For ZrNbPb2O6 (P4/mmm), we searched for the strain along [001] under uniaxial stress yielding a density of 8.183 g/cm³ within 0.005 g/cm³, with each run calculated at the PBE level in VASP. Runs can be carried out only at -2.25, -1.5, -0.75 and 0 %, with no intermediate settings.

Starting at 0 %, we obtain 8.145 g/cm³.
With the current value too low, the choice of the next setting follows from the fact that stretching a crystal usually lowers its density. Accordingly, −1.5 % is calculated next and yields 8.200 g/cm³.
According to a linear estimate from the last two runs, the target is reached at about −1.04 %. At −0.75 %, the closest available setting, we find 8.173 g/cm³.
No available setting reproduces 8.183 g/cm³ within the tolerance. The results for the neighbouring settings −1.5 % and −0.75 % enclose the target, and the one for −0.75 %, 8.173 g/cm³, comes closest. Interpolating linearly between them places the target at about −1.03 %.